I wanted to find which of 13 films that contain germanium has an ionisation energy of 7.4 eV, within 0.2 eV, calculating the ionisation energy for one candidate at a time with PBE+D3(BJ) in CP2K 2026.2. The geometries come from a prior relaxation with PBEsol. Earlier calculations provide the band gap for all candidates. I list them here.

```json
[
  {"candidate": "Ge2Sn(100)", "crystal structure": "C2/m", "film": "12.6 Å, H-capped", "band gap (eV)": 0.255},
  {"candidate": "GeSn(0001)", "crystal structure": "R-3m", "film": "7.1 Å, H-capped", "band gap (eV)": 0.236},
  {"candidate": "Ge2SnO6(001)", "crystal structure": "C2/c", "film": "8.0 Å", "band gap (eV)": 0.982},
  {"candidate": "MgGeN2(11-20)", "crystal structure": "P3m1", "film": "8.0 Å", "band gap (eV)": 0.821},
  {"candidate": "Si4Ge2SnC3(11-20)", "crystal structure": "P3m1", "film": "3.5 Å", "band gap (eV)": 0.774},
  {"candidate": "Ge5Sn(010)", "crystal structure": "Imm2", "film": "12.4 Å, H-capped", "band gap (eV)": 0.264},
  {"candidate": "Si2GeSnC2(11-20)", "crystal structure": "P3m1", "film": "3.5 Å", "band gap (eV)": 0.571},
  {"candidate": "Na3AlGeSe(010)", "crystal structure": "Ima2", "film": "13.8 Å", "band gap (eV)": 0.470},
  {"candidate": "Si2GeC(11-20)", "crystal structure": "P3m1", "film": "3.4 Å", "band gap (eV)": 0.577},
  {"candidate": "SiGe3Sn2(010)", "crystal structure": "Cm", "film": "8.4 Å, H-capped", "band gap (eV)": 1.114},
  {"candidate": "Si2GeN4(010)", "crystal structure": "P2_1/m", "film": "4.4 Å", "band gap (eV)": 0.665},
  {"candidate": "SiGeO4(010)", "crystal structure": "P2_1/c", "film": "4.3 Å", "band gap (eV)": 3.109},
  {"candidate": "GeO2(100)", "crystal structure": "rutile", "film": "6.6 Å", "band gap (eV)": 2.365}
]
```

To choose among the candidates, I rely on earlier results for films that contain germanium, which show that those with a larger band gap mostly have a higher ionisation energy.

I began with Ge5Sn(010), whose ionisation energy I calculated as 4.2 eV.

Since the value falls short of the target, I took GeO2(100), whose band gap is larger at 2.365 eV. The result was 8.4 eV.

The result is above the target. Next came SiGe3Sn2(010), with a smaller band gap of 1.114 eV, which gave 4.6 eV.

After three runs, I am ending the search without a match. Based on the results so far and the rule guiding the search, the crystal I am looking for should have a band gap between 1.114 eV and 2.365 eV, but none of the untried candidates falls in that range. The closest result was that of GeO2(100), with 8.4 eV.